Reaching a wanted lattice parameter a in Mn2AlB2 (Cmmm): a scan of the share of Mn replaced by V

The question here is which share of Mn replaced by V brings the lattice parameter a of Mn2AlB2 (Cmmm) to 2.8739 Å within 0.0040 Å. It is answered with r2SCAN calculations in VASP 6.6.1. At settings other than 0, 25, 50, 75 and 100 %, no runs could be done.

We start at 50 %, which gives 2.9271 Å. This lies above the target. To find out which way to go, a second run is made at 25 %, and it gives 2.8828 Å. Going in the same direction, the next run is at 0 %, since the last step was not large enough. The result is 2.8718 Å. The difference from the target is within the tolerance, and the search was complete after three runs. If the runs are interpolated, the setting for exactly 2.8739 Å is about 4.8 %.